The question is at which biaxial strain in the (001) plane the band gap of Ga3P2N (I-4m2) reaches 0.22 eV, within 0.01 eV. Calculations with PBEsol in Quantum ESPRESSO answer it. Runs are available only at -0.75, 0, +0.75 and +1.5 %.

The search starts at +0.75 %. The result is 0.27 eV. The result is too high. To learn the direction, a second run is made at -0.75 %. It gives 0.16 eV. A straight line through the last two runs reaches the target at about +0.07 %. The nearest available setting is 0 %. It gives 0.22 eV. The target of 0.22 eV is reached within the tolerance. The search ends here after three runs.